**Band gap of GaN (wurtzite) as a function of share of Ga replaced by Al**

Task: find the share of Ga replaced by Al at which the band gap of GaN (wurtzite) reaches 2.66 eV, within 0.10 eV. Calculations with WC in SIESTA 5.4.2. Runs are available only at 0, 33.3, 50, 83.3 and 100 %.

Run 1, at 100 %: 4.22 eV. Result of the first run is above the target. That run already sat at the limit of the range, so the search can only move one way. 83.3 % gives 3.78 eV. From a linear fit to the last two runs, target near 41 %. Closest setting 33.3 % gives 2.67 eV. This is within the tolerance around the target of 2.66 eV, so the search ends here after three runs.